Searching crystals of space group Pmmm for a given transverse speed of sound

Which of these 13 crystals of space group Pmmm reaches a transverse speed of sound of 1.942 km/s, within 0.070 km/s? We find out by running PET-OMAD-S in UPET on one candidate after another. From earlier calculations we already know the volume per atom of each candidate:

```
candidate    volume per atom (Å³)
In3Ag12Au                  17.445
Ti3TaSi2Ge2                15.207
Al5Ru                      14.881
ZrNbSi2                    16.452
MgTiB4                      8.850
ZrTi2VSi4                  14.586
LiLaGeP2                   18.687
ZrTaSi2                    16.442
GaIn3Te4                   27.956
Hf2SiGe                    17.741
ZrVSi2                     15.039
LiYAuP2                    16.637
Ta2AlCu                    15.443
```

Earlier results give a guide for crystals of space group Pmmm: when the volume per atom is larger, the transverse speed of sound is mostly lower.

The first candidate is ZrNbSi2, and its transverse speed of sound comes out as 2.923 km/s. Too high, so we move to a larger volume per atom and try LiLaGeP2 (18.687 Å³), which gives 1.940 km/s. So this is the crystal we wanted, and the search ends here.